The search covers 11 crystals of three elements. For each candidate, VASP calculates the minimum direct gap with HSE12. The target is 1.025 eV, with a tolerance of 0.100 eV. Structure relaxation was done in a separate step with r2SCAN.

For all candidates, the mean atomic mass is known in advance. It is listed in the following table.

| candidate | structure | mean atomic mass (u) |
|---|---|---|
| HfRuTe | half-Heusler | 135.7 |
| TiRuTe | half-Heusler | 92.2 |
| ZrHf3O8 | P2/m | 62.9 |
| LiIrS2 | P-3m1 | 65.8 |
| B3AsP2 | P3m1 | 28.2 |
| Si4GeC5 | P3m1 | 24.5 |
| KNbO3 | cubic perovskite | 36.0 |
| NaLi2Sb | Heusler | 39.7 |
| Ag3PSe4 | Pmn2_1 | 83.8 |
| YTa3O9 | Pnma | 59.7 |
| BaBe2As2 | I4/mmm | 61.0 |

Earlier results cover crystals of three elements. They show that a higher mean atomic mass mostly comes with a smaller minimum direct gap. The workflow uses this to pick candidates. The first calculation is for B3AsP2. The minimum direct gap is 3.805 eV. The result lies above the target. The search moves to a higher mean atomic mass. The next candidate is TiRuTe, with 92.2 u. It yields 2.163 eV. The value exceeds the target. A crystal with a higher mean atomic mass is chosen next: HfRuTe, at 135.7 u. It gives 1.004 eV. This crystal is the one that was looked for. The search ends here.